The pressure giving NaBr (rock salt) a lattice parameter a of 5.6608 Å (within 0.0100 Å) is sought. Each run uses r2SCAN in VASP. Runs are available only at 0, 1.5, 3 and 4.5 GPa.

Run 1, at 0 GPa: 5.9319 Å.

Value so far is too high. Since pressure usually shortens the lattice parameters, the next setting is 3 GPa, which gives 5.7287 Å.

A line through the last two results gives about 4.0 GPa. Nearest setting is 4.5 GPa, result 5.6577 Å.

This is within the tolerance around the target of 5.6608 Å, so the search ends here after three runs.